**Finding the biaxial strain in the (0001) plane at which SiGe (P-3m1) reaches a set density**

I want the biaxial strain in the (0001) plane that brings the density of SiGe (P-3m1) to 3.95 g/cm³, within 0.02 g/cm³, and I find it through PET-OMat-S calculations in UPET. The available settings are -2.4, -1.2, 0, +1.2 and +2.4 %. I cannot run the calculation at any other value.

The first run, at 0 %, gives 3.80 g/cm³.

At this point the result was too low. It is known that stretching a crystal usually lowers its density, so the next run used -1.2 % and gave 3.88 g/cm³.

Drawing a straight line through the last two points, I expect the target at about -2.3 %. The run at -2.4 %, the nearest setting, gives 3.96 g/cm³.

This result is close enough to the target of 3.95 g/cm³, and I end the search after three runs.